# Pressure needed for TaSbO5 (Cmmm) to reach a target density

For TaSbO5 (Cmmm), the pressure was sought at which the density equalled 5.696 g/cm³ to within 0.040 g/cm³. All runs used PBE in Quantum ESPRESSO. Runs were restricted to 0, 5, 10 and 20 GPa.

The first run, at 0 GPa, gave 4.774 g/cm³. The last result was too low. The next setting, 5 GPa, was chosen on the side indicated by the fact that pressure raises the density. It gave 4.971 g/cm³. A linear estimate from the last two results put the target at about 23.4 GPa. The run was made at 20 GPa, the closest setting, and gave 5.670 g/cm³. The target of 5.696 g/cm³ was met at 20 GPa, with 5.670 g/cm³, after three runs.